# Searching crystals of three elements for a target band gap

Which of 8 crystals of three elements has a band gap of 2.2 eV, within 0.2 eV? Candidates are calculated one at a time with PBE0 using VASP. Before these calculations, all structures had been relaxed with r2SCAN. Below is the mean atomic mass of each candidate, known before the search.

| candidate | structure | mean atomic mass (u) |
|---|---|---|
| SrSnO3 | Pnma | 50.9 |
| Ti2SnO6 | C2 | 34.5 |
| Zr3SnO8 | I-42m | 43.4 |
| In3As2P | C222_1 | 87.5 |
| CuBiO2 | Immm | 76.1 |
| Al4InSb5 | R3m | 83.2 |
| Mg2ZnO3 | P6_3/mmc | 27.0 |
| GeSnO4 | P312 | 42.6 |

Candidates are chosen with one trend in mind. In earlier results for crystals of three elements, those with a higher mean atomic mass mostly show a smaller band gap. For Ti2SnO6, the first candidate, the band gap is 6.1 eV. The value exceeds the target. The search moves to a higher mean atomic mass. Al4InSb5 has 83.2 u and gives 2.2 eV. This crystal meets the target. No further candidates were checked.